**The bulk modulus of crystals that contain barium: looking for a match**

Among 12 crystals that contain barium, we are looking for one whose bulk modulus is 92.3 GPa, to within 6.0 GPa. Each candidate is calculated in turn with SevenNet-0 in SevenNet. For each candidate, the formation energy is already known from earlier calculations. The values are collected in the following table.

| candidate | structure | formation energy (eV/atom) |
|---|---|---|
| BaSrIn2O5 | Cc | -2.12 |
| BaTiO3 | cubic perovskite | -3.13 |
| Ba2Ca2Li3MgZn4 | Pm | -0.15 |
| BaHf2SnO6 | P4/mmm | -2.94 |
| Ba3Zr2TaO9 | P4/mmm | -3.16 |
| Ba2GaAuO4 | P4/mmm | -1.69 |
| BaCo2AsP | I4mm | -0.78 |
| BaSr2Hf3O9 | P-3m1 | -3.41 |
| BaCaTi4Pb2O12 | Amm2 | -2.76 |
| Ba3InCdSb4 | Cm | -0.81 |
| BaSrNb2O6 | P4/mmm | -2.80 |
| Ba4MgCdSn2 | R-3m | -0.49 |

Among crystals that contain barium, a higher formation energy usually goes with a lower bulk modulus, according to earlier results. This helps us decide which candidate to try next.

Starting with Ba2GaAuO4, we find a bulk modulus of 81.5 GPa. That is too low, so next we take a crystal with a lower formation energy: BaSrIn2O5, whose formation energy is -2.12 eV/atom. It gives 95.6 GPa. BaSrIn2O5 comes out at 95.6 GPa, which meets the target, so we can stop here after two runs.